Biaxial strain in the (0001) plane as a handle on the volume per atom of NbMoTeSe3 (P3m1)

The goal is to find the biaxial strain in the (0001) plane at which the volume per atom for NbMoTeSe3 (P3m1) comes to 21.79 Å³, within 0.05 Å³. I ran PBE+D3(BJ) calculations in VASP at several settings. For reference, the setup only allows runs at -1.6, -0.8, 0, +0.8 and +1.6 %.

The first setting tried is 0 %, which gives 21.50 Å³. The current value is too low, and stretching a crystal usually gives it more volume. That makes +0.8 % the sensible next step. It gave 21.77 Å³. That's within the tolerance, so the search is done.